The question is which biaxial strain in the (001) plane brings the density of MnZn (CsCl type) to 7.223 g/cm³, with a tolerance of 0.006 g/cm³. It is answered with PET-OMat-S calculations in UPET. No runs can be made at settings other than -3.6, -2.4, -1.2 and 0 %.

At 0 %, the first calculation gives 7.340 g/cm³. The first run used the setting at one end of the range. Its value was too high. Only settings on one side are left, so -2.4 % is next. It gives 7.282 g/cm³. Since the last step fell short of the target, the next setting is -3.6 %. The result is 7.220 g/cm³. This meets the target within the tolerance. The search ends after three runs.